Question for this entry: which of the 14 crystals of space group I4_1md reaches a bulk modulus of 255.44 GPa (within 8.00 GPa)? Each candidate gets its own PET-OMAD-S calculation in UPET. I collected the mean nearest-neighbour distance of the candidates from earlier calculations:

```
candidate  mean nearest-neighbour distance (Å)
WGeO4                                   1.9638
SnSiO4                                  1.8106
WAs                                     2.5440
NbAs                                    2.6041
NbP                                     2.5187
LaAlGe                                  2.7309
TiAlGa                                  2.6722
HfGeO4                                  1.9126
TaP                                     2.5098
MoAs                                    2.5364
RuSiO4                                  1.8059
SiGeO4                                  1.7888
Al2TeS2                                 2.3364
SrPdTe                                  2.8778
```

From what I have seen before for crystals of space group I4_1md, the bulk modulus tends to fall as the mean nearest-neighbour distance rises. I pick candidates on that basis.

Starting with HfGeO4, I get a bulk modulus of 210.69 GPa. To bring the value up I chose SiGeO4, whose mean nearest-neighbour distance of 1.7888 Å is smaller. Its result is 252.53 GPa. This is within tolerance, so the search ends here after two runs.